Our goal is a crystal with a minimum direct gap of 2.743 eV, allowing 0.090 eV either way. There are 14 crystals that contain silver to choose from, and each calculation, done with r2SCAN+D3(BJ) in GPAW, covers one of them. A relaxation with r2SCAN provided the crystal structures for these calculations. For every candidate the mean atomic mass is already known. Here it is:

```
candidate   structure  mean atomic mass (u)
AlAgS2          I-42d                  49.7
InAgSe2         I-42d                  95.2
KAgGeS3          P2_1                  52.6
Ba2AgSb       Heusler                 126.1
Mg2AlAgTe4      I-42m                  86.7
NaAgGeS3         P2_1                  49.9
Cs3AgGe4         Pmmn                  99.6
LiAgGeS3         P2_1                  47.3
CdAgHCO3        P-6m2                  40.2
Ag2O            Pn-3m                  77.2
Ag2S            Pn-3m                  82.6
RbAgO          I4/mmm                  69.8
Rb2AgSbCl6      Fm-3m                  61.3
Ag2SnPbO4       P-6m2                  75.7
```

Earlier results for crystals that contain silver show that those with a higher mean atomic mass mostly have a smaller minimum direct gap. We use this to guide the choice.

Starting with KAgGeS3, we get 2.398 eV.

Since the result is too low, CdAgHCO3 comes next. Its mean atomic mass of 40.2 u is lower. The calculation gives 2.792 eV.

This crystal fits the target, and the search is done.